## Searching crystals of space group P4mm for a target density

Here 9 crystals of space group P4mm are checked one at a time for a density of 15.7 g/cm³, to within 0.2 g/cm³, using PET-OMat-S in UPET.

Already known for all candidates is the mean atomic mass, listed below.

| candidate | mean atomic mass (u) |
|---|---|
| Mn3Rh3Sn2 | 88.87 |
| Cu3Se2 | 69.72 |
| TiCoCuPd | 69.19 |
| Co3Au5 | 145.21 |
| AlGaCu2Rh2Ru2 | 78.97 |
| Mg3Pb3Se4S2 | 89.54 |
| Ta3V3N4 | 75.17 |
| KNbO3 | 36.00 |
| Ti2Al2Ni2CuRu | 53.96 |

For crystals of space group P4mm, the mean atomic mass and the density have mostly risen together in earlier results. So we pick candidates with that in mind.

Candidate one is Mg3Pb3Se4S2, which gives 5.9 g/cm³.

The result is too low. We move to Co3Au5, whose mean atomic mass is higher at 145.21 u, and get 15.6 g/cm³.

That matches 15.7 g/cm³ within the tolerance, so this is our crystal.